## Density among crystals of space group R3m that contain arsenic

Which of these 10 crystals of space group R3m that contain arsenic has a density of 3.93 g/cm³, within 0.06 g/cm³? Each candidate is calculated in turn, with vdW-DF-cx in SIESTA 5.4.2.

For each candidate the mean atomic mass is available in advance:

| candidate | mean atomic mass (u) |
|---|---|
| In5Sb4As | 113.6 |
| B4SbAs2P | 43.2 |
| Ga4SbAs2P | 72.7 |
| ZnSiAsP | 49.8 |
| Al5Sb3As2 | 65.0 |
| GaInAs2 | 83.6 |
| Al4SbAs2P | 51.3 |
| In4SbAs2P | 95.2 |
| GaInSbAs | 95.3 |
| In4BSb4As | 103.2 |

Among crystals of space group R3m that contain arsenic, earlier results link the two properties. When the mean atomic mass is higher, the density is mostly higher. The choice follows this.

Ga4SbAs2P is calculated first. It gives 4.95 g/cm³. The result is above the target. So the next pick is ZnSiAsP, with a lower mean atomic mass of 49.8 u. It gives 3.99 g/cm³. The tolerance is met, so this is the crystal we wanted.